The question is at what biaxial strain in the (100) plane the volume per atom of Hf2Ge (I4/mcm) reaches 18.7 Å³, to within 0.1 Å³. It is answered by calculations with r2SCAN in VASP 6.6.1. We can run at -1.5, 0, +1.5 and +3 % and at no other settings.

Starting at +3 %, the result is 19.9 Å³. Because stretching a crystal usually gives it more volume, and the current value is too high, 0 % is the setting to try next. It gives 19.1 Å³. A straight line through the last two runs reaches the target at about -1.5 %. The nearest setting available is -1.5 %, which gives 18.7 Å³. That is near enough to 18.7 Å³. Search finished after three runs.